Question for this entry: at which share of Ga replaced by In does the estimated Vickers hardness of Ga4Sb3P (Amm2) come to 3.39 GPa (within 0.09 GPa)? I answer it with MACE-MPA-0 runs in MACE. I can only run the calculations at 25, 50, 75 and 100 %.

At 75 % the result is 2.88 GPa.

Below target. One run is not enough to choose a direction, so next is 25 %, giving 3.62 GPa.

By a straight line through the last two results, the target lies at about 41 %. I ran the nearest setting, 50 %, and got 3.18 GPa.

The search ends here. 3.39 GPa lies between what 25 % and 50 % give, and there is nothing available between them. Both results are outside tolerance. Closest: 50 %, 3.18 GPa. Linear estimate for the target: about 38 %.

For the record, these are all the runs in the order they were made.

```
share replaced (%)  estimated Vickers hardness (GPa)
75                                              2.88
25                                              3.62
50                                              3.18
```